Here is the question. At which biaxial strain in the (100) plane does the mean nearest-neighbour distance of V2Mn2O7 (C2/m) reach 1.824 Å, within 0.001 Å? We answer it with PBE calculations in VASP. The catch is that runs exist for 0, +1, +2 and +3 % and for nothing in between.

First try: 0 %. That gives 1.808 Å. The value came out too low. What we know is that stretching a crystal usually moves its atoms apart. So +1 % is the sensible next step. It gives 1.813 Å. A linear estimate from the last two points puts the target near +3.2 %. We run at +3 %, the closest available setting. That gives 1.824 Å. That is close enough to the target. The search took three runs.